This section seeks, among 10 films that contain tellurium, a crystal whose electron affinity equals 4.25 eV to within 0.05 eV, with each candidate calculated in turn using HSE03 as implemented in VASP 6.6.1. The crystal structures used in these calculations had previously been relaxed with r2SCAN.

For each of the candidates, the band gap is known from previous calculations, as summarised in the table that follows.

```
candidate          crystal structure    film  band gap (eV)
Cd2HgTeS2(11-20)                P3m1   6.4 Å           1.95
Cd5Te4Se(100)                  I-4m2   9.1 Å           1.91
SnPb4TeS4(11-20)                 R3m   4.2 Å           1.75
ScCuTe2(11-20)                  P3m1   8.5 Å           1.60
Hg2TeSe(11-20)                   R3m   6.9 Å           1.17
YbTe(001)                  rock salt  12.5 Å           2.10
GaCuTe2(110)                   I-42d   8.5 Å           1.53
ZnHgTeSe(11-20)                 P3m1  10.8 Å           1.42
Ge4SnTe4Se(11-20)                R3m   6.3 Å           0.91
SnPb4Te3S2(11-20)               R-3m   8.8 Å           1.40
```

For films that contain tellurium, earlier results indicate that a larger band gap mostly comes with a smaller electron affinity. This relation is used to direct the search. Starting with SnPb4TeS4(11-20), the calculation gives an electron affinity of 3.07 eV. The result is too low, so a candidate with a smaller band gap is needed, and Hg2TeSe(11-20), at 1.17 eV, gives 4.28 eV. This is accordingly the crystal that the search set out to find.